This section describes how I searched for the biaxial strain in the (111) plane at which the volume per atom of Al2Cu (antifluorite) equals 15.822 Å³ within 0.020 Å³, with calculations at the PET-MAD-S 1.6 level in UPET. Only -0.5, 0, +0.5 and +1 % can be used as settings.

A first run at 0 % results in 15.934 Å³. The value so far is too high. Since stretching a crystal usually gives it more volume, I moved to -0.5 %, which gave 15.814 Å³. The value is within the tolerance, so the search was complete after two runs. By interpolation between the runs, the value of exactly 15.822 Å³ corresponds to roughly -0.467 %.